Selecting among crystals that contain silicon by band gap

The aim is a crystal among 11 crystals that contain silicon whose band gap is 1.22 eV, within 0.20 eV. The band gap is obtained with G0W0@PBE in VASP for one candidate after another. All calculations use crystal structures relaxed previously with PBEsol. Known values of the mean atomic mass for all candidates are given below.

```
candidate       structure  mean atomic mass (u)
SiSn2C3            Cmc2_1                 50.26
TiPtSi       half-Heusler                 90.34
GeSiC2                R3m                 31.18
CdSiO3                 Cm                 37.70
Si2GeSnO8            Immm                 31.29
ZnSiO3                 Cm                 28.29
Ca2Si                Pnma                 36.08
TiSi2SnO8              P3                 29.23
ZrSiO4             I4_1/a                 30.55
WSiO5                  Pm                 41.70
TiSi2GeN4O2            P1                 26.47
```

Earlier data on crystals that contain silicon show that the band gap is mostly smaller where the mean atomic mass is higher. This holds for crystals that contain silicon and directs the search.

A first calculation for TiSi2GeN4O2 yields 4.76 eV.

The target lies below this value, so SiSn2C3, at a higher mean atomic mass of 50.26 u, is calculated next: 2.94 eV.

Since the value is above the target, TiPtSi is chosen for its higher mean atomic mass of 90.34 u. Its result is 1.32 eV.

The search ends with this crystal, which meets the target of 1.22 eV after three runs.